Using r2SCAN in VASP 6.6.1, we search for the biaxial strain in the (001) plane at which SiGe2Sn (Cm) has a volume per atom of 25.24 Å³, to within 0.07 Å³. Calculations are available only at -1, 0, +1 and +2 %.

The first run, at 0 %, gives 24.69 Å³. It is known that stretching a crystal usually gives it more volume. As the result was too low, the search moved to +2 % and obtained 25.39 Å³. The target falls between the values at 0 % and +2 %. A run at the intermediate setting +1 % gives 25.04 Å³. The target of 25.24 Å³ lies between the results for +1 % and +2 %, which are neighbouring settings, but neither is within the tolerance. The closer one is +2 %, with 25.39 Å³. Linear interpolation between the two reaches the target at about +1.6 %.